To find the strain along [111] under uniaxial stress that brings the maximum zone-centre phonon frequency without LO shift of BaZrO3 (cubic perovskite) to 522.9 cm⁻¹ (within 0.4 cm⁻¹), I ran a series of LDA calculations in VASP. Runs are only possible at -0.8, 0, +0.8 and +1.6 %, so I'll stick to those.

My first run was at 0 %, which gives 523.9 cm⁻¹.

This is above the target, but one run isn't enough to know where to go, so the second run was at +0.8 %, giving 522.9 cm⁻¹. That meets the target within the tolerance, after two runs.